Which of 13 crystals of space group Amm2 that contain oxygen has a formation energy of -3.17 eV/atom, within 0.08 eV/atom? The formation energy was calculated for one candidate at a time with PBEsol in Quantum ESPRESSO.

Values of the mean nearest-neighbour distance from earlier calculations are available for all candidates and are shown in the table.

| candidate | mean nearest-neighbour distance (Å) |
|---|---|
| Ba2SrTi3O9 | 2.064 |
| ZnSnO3 | 1.969 |
| Sr2ZrHfO6 | 2.152 |
| BaZr3Pb2O9 | 2.136 |
| SrCaZr2O6 | 2.099 |
| IrMoO5 | 1.880 |
| SrTiO3 | 2.066 |
| ZnBe3O4 | 1.659 |
| MgZnCd2O4 | 2.032 |
| ZnGeO3 | 1.805 |
| Ba2ScNbO6 | 2.134 |
| ZrHfGe2O8 | 1.945 |
| K3TaNb2B2O12 | 1.840 |

The selection is guided by earlier results for crystals of space group Amm2 that contain oxygen: in these, a larger mean nearest-neighbour distance mostly goes with a lower formation energy.

The search begins with IrMoO5, which gives -1.36 eV/atom. To lower the result, a candidate with a larger mean nearest-neighbour distance is needed. Sr2ZrHfO6, at 2.152 Å, gives -3.40 eV/atom. The last two results define a straight line. It reaches the target at a mean nearest-neighbour distance of about 2.121 Å. Among those left, Ba2ScNbO6 is closest, at 2.134 Å, and gives -3.19 eV/atom. This is the crystal that was looked for, and the search concludes after three runs.